One at a time, 15 crystals that contain oxygen are calculated with PBEsol+D3(BJ) in GPAW until one has a band gap of 5.811 eV, within 0.200 eV. Before these calculations, all structures had been relaxed with PBEsol.

The mean atomic mass of each candidate is already known:

| candidate | mean atomic mass (u) |
|---|---|
| Ba2AuClO2 (R-3m) | 90 |
| AlGa2InO6 (R3) | 38 |
| Si2CO6 (C222) | 18 |
| AlIn3O6 (R3) | 47 |
| Na2Mg2CO (R3m) | 20 |
| AgP2HO6 (R32) | 27 |
| RbNaO (P4/nmm) | 41 |
| SiO2 (P4_12_12) | 20 |
| Si2CO6 (C2) | 18 |
| MgZn2CdO4 (Cm) | 41 |
| RbKO (P4/nmm) | 47 |
| MgAl4CdO8 (F-43m) | 27 |
| Ge2N2O (Imm2) | 38 |
| AlGaO3 (Cm) | 29 |
| AlHO2 (Pnma) | 15 |

Earlier results for crystals that contain oxygen show that those with a higher mean atomic mass mostly have lower values of band gap. This guides the choice.

1. The first result, for AlIn3O6, is 1.730 eV.
2. That is too low, so a crystal with a lower mean atomic mass comes next: AlHO2, with 15 u. It gives 5.933 eV.

That meets the target of 5.811 eV, and the search stops after two runs.